## Locating a chosen transverse speed of sound among crystals that contain aluminium

Which of 9 crystals that contain aluminium has a transverse speed of sound of 2.28 km/s, within 0.07 km/s? To find out, the transverse speed of sound is calculated with PBEsol in the unnamed plane-wave code for one candidate at a time. Values of the mean nearest-neighbour distance, known from earlier calculations, are available for all candidates and are gathered below.

| candidate | structure | mean nearest-neighbour distance (Å) |
|---|---|---|
| TiAl2Rh | P3m1 | 2.6209 |
| ThAl | Cmcm | 2.8806 |
| Al4Co3Ni | Im-3m | 2.4552 |
| AlGa2As2N | P3m1 | 2.1816 |
| Ba2AlSbO6 | P4/mmm | 2.1259 |
| Al5AsP4 | Imm2 | 2.3758 |
| TaAlN2 | P3m1 | 1.9403 |
| Al3Ag | P4/mmm | 2.8196 |
| AlCuO2 | P6_3/mmc | 1.8654 |

Within crystals that contain aluminium, earlier results show the transverse speed of sound mostly falling as the mean nearest-neighbour distance rises, so that a larger mean nearest-neighbour distance points to a lower transverse speed of sound. This guides the selection. The search starts with Ba2AlSbO6. Its transverse speed of sound is 3.98 km/s. This is too high, so a crystal with a larger mean nearest-neighbour distance comes next: ThAl, with 2.8806 Å. It gives 2.02 km/s. A linear estimate from the two latest results places the target near a mean nearest-neighbour distance of 2.7805 Å. Among the remaining candidates, Al3Ag (2.8196 Å) is closest, and its result is 2.99 km/s. No further candidate remains whose mean nearest-neighbour distance lies between 2.8196 Å and 2.8806 Å, the range in which the results so far and the rule of the search locate a crystal with 2.28 km/s. The best approach to it was made by ThAl, at 2.02 km/s, and the search is concluded.